# Band gap across crystals that contain aluminium: finding a crystal with a set value

Among 15 crystals that contain aluminium, we search for one with a band gap of 1.9 eV within 0.2 eV, calculating each candidate separately with r2SCAN+D3(BJ) in VASP. Already available for each candidate is its mean atomic mass, as listed here.

```
candidate	structure	mean atomic mass (u)
AlAs	Pa-3	51
AlIn3P4	R3m	62
AlGa2Tl3TeSe5	Cm	109
Al3InSb2As2	Amm2	74
Al2TeSe	P6_3mc	65
InAlSb2	P-4m2	96
Al2Ga6TeSe7	P3m1	72
AlN	P4_2/mnm	20
AlPO4	I-42m	20
AlBP2	P-4m2	25
AlGaIn2N4	P-42m	48
AlSb	Pa-3	74
Al2SeS	Cm	41
AlN	rock salt	20
AlB2N3	R32	15
```

Earlier results for crystals that contain aluminium show that those with a higher mean atomic mass mostly have a smaller band gap. This guides the choice of the next candidate.

Starting with AlN (P4_2/mnm), the calculation gives a band gap of 4.6 eV.

Too high, then. Next is AlIn3P4, whose mean atomic mass of 62 u is higher, and it yields 1.6 eV.

As the value falls short of the target, the next candidate should have a lower mean atomic mass. This is AlAs, at 51 u, which gives 0.8 eV.

For AlAs, the outcome runs against the tendency, so mean atomic mass does not account for everything. The search goes on. As the value falls short of the target, the next candidate should have a lower mean atomic mass. This is Al2SeS, at 41 u, which gives 1.8 eV.

That result matches the target of 1.9 eV, and the search stops after four runs.